Task: find the strain along [001] under uniaxial stress that gave TiAl3 (I4/mmm) a Fermi velocity of 4.732 ×10⁵ m/s, to within 0.020 ×10⁵ m/s. The calculations were done with PBEsol in VASP 6.6.1. The available settings were -0.8, 0, +0.8 and +1.6 %, and no calculations were made between or beyond them.

The first run, at 0 %, gave 4.635 ×10⁵ m/s. Too low, but one run alone did not reveal which way to move. A run at +1.6 % followed and gave 4.838 ×10⁵ m/s.

According to a straight line through the two latest points, the target lay near +0.76 %. A run at +0.8 %, as close to this as possible, gave 4.739 ×10⁵ m/s. This was within the tolerance of the target, and the search ended after three runs.